The aim is to find which of 10 crystals that contain magnesium has a maximum zone-centre phonon frequency without LO shift of 264.7 cm⁻¹, to within 10.0 cm⁻¹. The maximum zone-centre phonon frequency without LO shift is calculated for one candidate at a time with PET-OMat-S in UPET 0.3.1. The mean atomic mass is already known for every candidate and is listed below.

| candidate | structure | mean atomic mass (u) |
|---|---|---|
| Mg2ZnTeSe2 | P-3m1 | 66.6 |
| MgScAg2 | Heusler | 71.3 |
| MgCd3 | P6_3/mmc | 90.4 |
| Mg2CdPb | F-43m | 92.1 |
| Mg3Pb2SeS4 | Imm2 | 69.5 |
| MgO | P4_2/mnm | 20.2 |
| MgAu2SiS4 | Pmn2_1 | 71.8 |
| La4MgS6O | P6_3mc | 65.7 |
| MgZnTeSe | Pmm2 | 74.1 |
| Mg2Cd3SeS4 | R3m | 59.3 |

For crystals that contain magnesium, previous results indicate that the maximum zone-centre phonon frequency without LO shift is mostly lower where the mean atomic mass is higher, and the search makes use of this. MgO is taken first, and its maximum zone-centre phonon frequency without LO shift is 596.0 cm⁻¹. The result lies above the target. The next choice, Mg3Pb2SeS4, has a higher mean atomic mass of 69.5 u and gives 339.0 cm⁻¹. A straight line through the two most recent results gives an estimated mean atomic mass of 83.8 u for the target. MgCd3, whose mean atomic mass of 90.4 u is the nearest available, gives 183.8 cm⁻¹. Linear estimate from the last two results: mean atomic mass about 79.5 u. Closest remaining candidate: MgZnTeSe, at 74.1 u. Result: 271.5 cm⁻¹. This is the crystal that was sought, and the search ends here.